Of 10 crystals that contain manganese, which reaches a formation energy of -0.5029 eV/atom (tolerance 0.0800 eV/atom)? Each candidate is calculated in turn with PBE in GPAW.

Known mean nearest-neighbour distance per candidate, taken from previous calculations:

```json
[
  {"candidate": "Mn6NiIr (P-6m2)", "mean nearest-neighbour distance (Å)": 2.438},
  {"candidate": "MnAlFe2 (Heusler)", "mean nearest-neighbour distance (Å)": 2.462},
  {"candidate": "Mn3GaFe3Bi (P-6m2)", "mean nearest-neighbour distance (Å)": 2.539},
  {"candidate": "MnCdNiAg (P4mm)", "mean nearest-neighbour distance (Å)": 2.723},
  {"candidate": "BaSrMnSnO6 (P3m1)", "mean nearest-neighbour distance (Å)": 2.114},
  {"candidate": "CsMn2P2 (I4/mmm)", "mean nearest-neighbour distance (Å)": 2.554},
  {"candidate": "MnSi (P2_13)", "mean nearest-neighbour distance (Å)": 2.287},
  {"candidate": "MnInCu2 (Heusler)", "mean nearest-neighbour distance (Å)": 2.686},
  {"candidate": "MgMn4O8 (F-43m)", "mean nearest-neighbour distance (Å)": 1.936},
  {"candidate": "Mn2FeGe (Ama2)", "mean nearest-neighbour distance (Å)": 2.500}
]
```

Among crystals that contain manganese, those with a larger mean nearest-neighbour distance have mostly had a higher formation energy in earlier results. The choice follows this trend.

1. First run on Mn3GaFe3Bi: 0.2057 eV/atom.
2. Since the value is above the target, MnSi follows, with its smaller mean nearest-neighbour distance of 2.287 Å. It gives -0.4576 eV/atom.

The target was -0.5029 eV/atom, and this crystal meets it. Search stopped after two runs.